Calculations with rev-vdW-DF2 in Quantum ESPRESSO 7.5 are used to find at which pressure the lattice parameter c of AsS (C2/c) comes to 8.84 Å, within 0.03 Å. Only the settings 0, 1.5, 3 and 4.5 GPa can be used.

The search begins at 4.5 GPa, which gives 8.71 Å.

The value so far is too low. Since pressure usually shortens the lattice parameters, the next setting is 3 GPa. It gives 8.83 Å.

That is close enough to 8.84 Å. No further runs are needed.